The question here is which of 12 crystals that contain nickel has a maximum zone-centre phonon frequency without LO shift of 260.4 cm⁻¹, to within 5.0 cm⁻¹. I calculated the maximum zone-centre phonon frequency without LO shift of the candidates one after another with PET-OMat-S, using UPET 0.3.1.

The mean nearest-neighbour distance of every candidate is known from earlier calculations and is given in the following table.

\begin{tabular}{lrr}
\hline
candidate & structure & mean nearest-neighbour distance (Å) \\
\hline
Fe3Ni2Pt & C2/m & 2.5253 \\
LaNi2SiPb & I4mm & 2.5295 \\
CoNi2Ru & F-43m & 2.4883 \\
Ni3Ag3Sn2 & Pmm2 & 2.7388 \\
CoNiRuSi6 & Imm2 & 2.3479 \\
TiNiGe2 & Pmn2\_1 & 2.4718 \\
Ni2PCl & P-4m2 & 2.2096 \\
ZrVNi4 & C2/m & 2.4903 \\
Co10NiIr & P3m1 & 2.4640 \\
MnAl2Ni3 & P4/mmm & 2.4977 \\
NiCuRu & P3m1 & 2.5330 \\
NiAuSi2 & Pmn2\_1 & 2.3417 \\
\hline
\end{tabular}

Earlier results for crystals that contain nickel show that those with a larger mean nearest-neighbour distance mostly have a lower maximum zone-centre phonon frequency without LO shift. I used this trend to guide the choice of candidates.

1. I began with Co10NiIr and found a maximum zone-centre phonon frequency without LO shift of 287.0 cm⁻¹.
2. That is too high. Moving to a larger mean nearest-neighbour distance, I calculated MnAl2Ni3, whose mean nearest-neighbour distance is 2.4977 Å, and found 340.6 cm⁻¹.
3. The calculation for MnAl2Ni3 departs from the rule of thumb, moving away from the target. Other factors besides the mean nearest-neighbour distance evidently play a role. I proceeded with the search. Since the result is above the target, the next candidate was Ni3Ag3Sn2, with a larger mean nearest-neighbour distance of 2.7388 Å. This gave 201.1 cm⁻¹.
4. The value falls short of the target. I therefore chose a candidate with a smaller mean nearest-neighbour distance, namely NiCuRu (2.5330 Å), and obtained 260.0 cm⁻¹.

This matches the target of 260.4 cm⁻¹ within the tolerance, so the search ended here after four runs.